Target minimum direct gap: 0.71 eV, within 0.08 eV. Candidates: 10 crystals that contain zinc. Calculated one by one, LDA, SIESTA 5.4.2. Mean nearest-neighbour distance of the candidates, from earlier calculations:

| candidate | mean nearest-neighbour distance (Å) |
|---|---|
| MgZn2CdO4 (R3m) | 1.9670 |
| Zn5TeSe2S2 (R3m) | 2.3863 |
| NaZnCO3F (P-6m2) | 1.6176 |
| Zn3Pb3Te5Se (P3m1) | 2.7599 |
| ZnCd3Se4 (Pm) | 2.5257 |
| ZnO (P4_2/mnm) | 1.9159 |
| LiZnAgS2 (I-4m2) | 2.4809 |
| ZnBe3O4 (Pm) | 1.6645 |
| Zn3CdHgS5 (R3m) | 2.3538 |
| Mg2Zn5CdO8 (Cm) | 1.9581 |

We pick using a trend seen before in crystals that contain zinc. Those with a larger mean nearest-neighbour distance mostly have a smaller minimum direct gap. The trend is not assumed beyond crystals that contain zinc.

1. Began with LiZnAgS2, which gives 0.83 eV.
2. Over target, so larger mean nearest-neighbour distance next. Candidate ZnCd3Se4, mean nearest-neighbour distance 2.5257 Å. Result: 0.69 eV.

The crystal we looked for is found. The search ends.